# Search over pressure for the band gap of LiBr (rock salt)

At which pressure does the band gap of LiBr (rock salt) reach 6.24 eV, within 0.03 eV? Calculations with rSCAN in GPAW 26.7.0 answer this. The data set covers 0, 1.5, 3 and 6 GPa and no other settings.

At 0 GPa, the first run gives 5.79 eV. At the end setting of the first run, the value was too low. So the search can only move one way. 1.5 GPa comes next, with a result of 6.04 eV. By a straight line through the last two points, the target lies at about 2.7 GPa. Nearest setting: 3 GPa. Result: 6.25 eV. The result is within the tolerance, so no further run is needed.